Tuning the volume per atom of KNbO3 (R3m) by biaxial strain in the (0001) plane

This search varies the biaxial strain in the (0001) plane for KNbO3 (R3m). The target is a volume per atom of 13.299 Å³, give or take 0.020 Å³. The calculations use PBE in SIESTA. Runs are possible only at -2.25, -1.5, -0.75 and 0 %.

First run: at -0.75 %, the value is 13.165 Å³.

So far the result is too low. Since stretching a crystal usually gives it more volume, the next run uses 0 %. The result is 13.299 Å³. This is within the tolerance of the target, 13.299 Å³. The search ends here, after two runs.